Identifying a crystal among crystals that contain nitrogen with a required volume per atom

The aim is to find, among 8 crystals that contain nitrogen, a crystal whose volume per atom is 9.60 Å³ to within 0.20 Å³. Candidates are calculated one after another using r2SCAN+D3(BJ) in VASP. Known values of mean atomic mass for the candidates are listed in the following table.

\begin{tabular}{lrr}
\hline
candidate & structure & mean atomic mass (u) \\
\hline
BN & wurtzite & 12.41 \\
PH12C6SN3 & R3m & 8.23 \\
NdN & rock salt & 79.12 \\
TaN & zinc blende & 97.48 \\
AlN & P6\_3/mmc & 20.49 \\
Ta2N & CdI2 type & 125.30 \\
H11NO4 & P1 & 5.57 \\
Si3N4 & P-43m & 20.04 \\
\hline
\end{tabular}

In earlier results for crystals that contain nitrogen, the mean atomic mass and the volume per atom mostly rise together, so that a higher mean atomic mass tends to accompany a larger volume per atom. This informs the choice of candidate.

Calculation begins with PH12C6SN3, which gives 8.73 Å³. Since the value falls short of the target, the next candidate has a higher mean atomic mass. This is AlN (20.49 u), which yields 9.59 Å³. This candidate satisfies the target within the tolerance, which completes the search after two runs.